# Finding a target substitution energy among point defects in crystals that contain aluminium

Our goal is a substitution energy of 0.724 eV, within 0.080 eV, among 14 point defects in crystals that contain aluminium. We run PBE in the unnamed code on one candidate at a time. From earlier calculations we already know the distance to the site's neighbours of every candidate. The values are collected here:

| candidate | crystal structure | defect | mean distance to neighbours (Å) |
|---|---|---|---|
| VAl3 | I4/mmm | Si-doped, cell of 36 atoms | 2.734 |
| AlBP2 | P3m1 | Mg-doped, cell of 36 atoms | 2.394 |
| AlGaIn5N7 | R3m | As-doped, cell of 42 atoms | 2.502 |
| Al2Ga2AsPN2 | P2 | C-doped, cell of 32 atoms | 1.990 |
| Al2AsP | P-4m2 | Ti-doped, cell of 32 atoms | 2.447 |
| Al5Mo | R-3c | Nb-doped, cell of 48 atoms | 2.816 |
| ScAl2In3N6 | P31m | Hg-doped, cell of 36 atoms | 2.267 |
| Ti2AlGa | Pmmm | Hg-doped, cell of 32 atoms | 2.889 |
| AlTlAsP | R3m | Ti-doped, cell of 32 atoms | 2.454 |
| Al3Cu2PtIr2 | Cmm2 | Zn-doped, cell of 32 atoms | 2.702 |
| Al13Os4 | C2/m | Fe-doped, cell of 34 atoms | 2.701 |
| Ti3NbAl2C2 | P3m1 | S-doped, cell of 32 atoms | 2.297 |
| Al2In6AsN7 | Cm | Pb-doped, cell of 32 atoms | 2.332 |
| AlIn5As6 | Cm | Si-doped, cell of 24 atoms | 2.572 |

Among point defects in crystals that contain aluminium, a larger distance to the site's neighbours mostly goes with a lower substitution energy, according to earlier results. That helps us decide which candidate to try.

First we calculate Pb-doped Al2In6AsN7 and get 1.923 eV.

Since the result is too high, the next candidate should have a larger distance to the site's neighbours. We take Fe-doped Al13Os4 (2.701 Å) and get 0.703 eV.

Its value is close enough to 0.724 eV, which makes it the crystal we wanted. The search took two runs.